For CoPt (R-3m), the Fermi velocity is to be brought to 3.824 ×10⁵ m/s, within 0.010 ×10⁵ m/s, by choosing the strain along [0001] under uniaxial stress. Calculations with PBEsol in VASP at different settings settle the question. Calculations are available only at -4.5, -3, -1.5 and 0 %, so the answer has to be chosen from among these settings.

At 0 %, the first run gives a value of 4.009 ×10⁵ m/s. We started at one end of the available settings, and the value there is too high. Only the settings on the opposite side can help, so the next run uses -1.5 % and yields 3.923 ×10⁵ m/s. Taking the last two runs as points on a straight line puts the target at roughly -3.2 %. Running at -3 %, as near to that as the settings allow, gives 3.823 ×10⁵ m/s. This meets the target of 3.824 ×10⁵ m/s: at -3 % the result is 3.823 ×10⁵ m/s, after three runs in all.